Target volume per atom search across crystals of two elements

Which of 12 crystals of two elements reaches a volume per atom of 18.6 Å³, within 0.7 Å³? We compute candidates one by one using PBE in the unnamed plane-wave code. For guidance we list the known mean atomic mass of each candidate:

```
candidate,structure,mean atomic mass (u)
KAs2,P4/mmm,62.98
ZnSe7,Pm-3m,77.27
GaH,I-43d,35.37
ZnS,Immm,48.72
NaF,Fdd2,20.99
BeH,Pmmm,5.01
Al2O3,P6/mmm,20.39
BC2,P4_2/mmc,11.61
LiPb2,Pn-3m,140.45
TiSi,zinc blende,37.98
TiSi2,P-6m2,34.68
Nb3Sn,P6_3/mmc,99.36
```

For crystals of two elements, earlier results link a higher mean atomic mass to a larger volume per atom in most cases. That guides which candidate comes next. GaH goes first, with a volume per atom of 12.3 Å³. Since the value is too low, we try KAs2, which has a higher mean atomic mass (62.98 u). Result: 28.1 Å³. From the last two results, a straight line places the target at a mean atomic mass of about 46.38 u. ZnS, with 48.72 u, lies closest and yields 18.1 Å³. That settles it. This crystal is the one sought, found after three runs.